Problem: 10 crystals that contain potassium are candidates for an elastic constant C13 of 13.9 GPa, within 1.0 GPa. We calculate them one by one with PBEsol in VASP 6.6.1. Below, volume per atom for each candidate, taken from earlier calculations.

```
candidate,volume per atom (Å³)
CsKMgS2 (P-4m2),29.798
Rb2KTaO8 (I-42m),15.984
K4ZnAsP (R3m),34.461
KZnSb (P6_3/mmc),30.530
KSbO3 (R-3),15.471
K2IBr (P4/mmm),39.514
KYSn2O6 (P4/mmm),13.038
KNa2CuO2 (I4mm),16.837
KLaS2 (R-3m),28.181
KLiS (P6_3/mmc),22.221
```

Guide: in earlier results for crystals that contain potassium, the elastic constant C13 is mostly lower where the volume per atom is larger. The search begins with KLaS2, giving 23.4 GPa. The result is above the target, so we move to a larger volume per atom and take KZnSb, at 30.530 Å³. Result: 7.9 GPa. Linear estimate from the last two results: a volume per atom of about 29.621 Å³. The closest remaining candidate is CsKMgS2, at 29.798 Å³. It gives 19.0 GPa. Solution. To reach 13.9 GPa, the wanted crystal would need a volume per atom between 29.798 Å³ and 30.530 Å³, as follows from the results and the search rule. No untried candidate falls in this interval, and the search closes here. The closest value obtained was 19.0 GPa, for CsKMgS2.